Calculations with PBE in GPAW 26.7.0 were used to find the biaxial strain in the (001) plane that brought the volume per atom of SiGe2Sn (P-4m2) to 25.720 Å³, within 0.050 Å³. The runs were limited to -1, 0, +1 and +2 %. No other settings were possible.

The first run, at +2 %, gave 26.324 Å³. Since the value was too high and stretching a crystal usually gives it more volume, the setting was moved to +1 %. That run gave 26.019 Å³. A straight line through the last two runs reached the target at about 0.0 %. The nearest available setting was 0 %, which gave 25.701 Å³. This result was close enough to the target of 25.720 Å³, within the tolerance, and the search was finished.